Matching a wanted volume per atom within crystals of three elements

Which of 9 crystals of three elements has a volume per atom of 9.76 Å³, within 0.60 Å³? We answer this one candidate at a time. Each calculation uses PBE+D4 in VASP 6.6.1. Below, each candidate appears with its known mean atomic mass.

```json
[
  {"candidate": "MgCdS2", "structure": "R3m", "mean atomic mass (u)": 50},
  {"candidate": "Ba4TeSe3", "structure": "Pm-3m", "mean atomic mass (u)": 114},
  {"candidate": "Cu2SbI", "structure": "P3m1", "mean atomic mass (u)": 94},
  {"candidate": "Mg3ZnO4", "structure": "P4/mmm", "mean atomic mass (u)": 25},
  {"candidate": "AlIn3P4", "structure": "P-43m", "mean atomic mass (u)": 62},
  {"candidate": "CaIn2Si2", "structure": "P4mm", "mean atomic mass (u)": 65},
  {"candidate": "Ag3Br2Cl", "structure": "P-3m1", "mean atomic mass (u)": 86},
  {"candidate": "HgZnTe2", "structure": "P-4m2", "mean atomic mass (u)": 130},
  {"candidate": "Li2CuSb", "structure": "Heusler", "mean atomic mass (u)": 50}
]
```

We limit the rule to crystals of three elements. For these, earlier results show that a higher mean atomic mass mostly means a larger volume per atom. The next candidate is chosen accordingly. The search begins with AlIn3P4. It gives 24.05 Å³. Too high. The next candidate needs a lower mean atomic mass. We take Mg3ZnO4, at 25 u. The result is 9.54 Å³. That is the crystal we wanted. The search took two runs.